Matching a target ionisation energy within films with (11-20) faces

We search 10 films with (11-20) faces for an ionisation energy of 6.120 eV within 0.090 eV, computing one candidate at a time with PBEsol in the unnamed code.

For each candidate we already know the band gap from previous calculations, as the table shows.

| candidate | crystal structure | film | band gap (eV) |
|---|---|---|---|
| Al2GaIn2As5(11-20) | R3m | 4.1 Å | 1.641 |
| Mg3ZnO4(11-20) | R-3m | 4.5 Å | 0.671 |
| Zn5Te4Se(11-20) | R3m | 4.2 Å | 2.409 |
| In4As2PN(11-20) | R3m | 6.1 Å | 0.541 |
| RbGaSbH(11-20) | P3m1 | 8.7 Å | 1.435 |
| Ca2BrCl3(11-20) | P-6m2 | 4.7 Å | 4.732 |
| K2SBr2O5(11-20) | – | 12 Å, S at the surface | 3.131 |
| ZrSiC2(11-20) | P3m1 | 6.6 Å | 0.229 |
| GaInAs2(11-20) | R3m | 6.2 Å | 0.283 |
| Mg4Se3S(11-20) | P-6m2 | 8.9 Å | 2.290 |

Among films with (11-20) faces, those with a larger band gap mostly have a higher ionisation energy in earlier results, and this guides our choice.

1. The search begins with Ca2BrCl3(11-20). The calculation yields an ionisation energy of 6.750 eV.
2. Too high, so you choose K2SBr2O5(11-20), whose band gap is smaller at 3.131 eV. The calculation gives 6.435 eV.
3. A linear estimate from the last two results points to a band gap near 1.530 eV. The closest remaining candidate is RbGaSbH(11-20) (1.435 eV), which yields 4.211 eV.
4. From a linear estimate, the target sits at a band gap of about 2.891 eV. Zn5Te4Se(11-20), with 2.409 eV, is the nearest candidate left and gives 5.440 eV.

After four runs, the search stops. The results and the search rule put the band gap of the wanted crystal between 2.409 eV and 3.131 eV. No untried candidate falls in this window, so the search returns no crystal. Of all results, K2SBr2O5(11-20) comes closest, with 6.435 eV.